I want to find the biaxial strain in the (0001) plane at which AlIn3As3N (P3m1) has a volume per atom of 23.52 Å³, to within 0.06 Å³. The runs use HSE06 in the unnamed plane-wave code. The setup allows runs at -1.2, 0, +1.2 and +2.4 %, with no settings in between or beyond these.

At -1.2 % the result is 23.18 Å³. The value so far is too low. Since stretching a crystal usually gives it more volume, the next run moves to 0 %, which gives 23.54 Å³. The result is within the tolerance, so no further runs are needed. The search took two runs in total. Between the runs, an interpolation puts the exact value of 23.52 Å³ at about -0.07 %.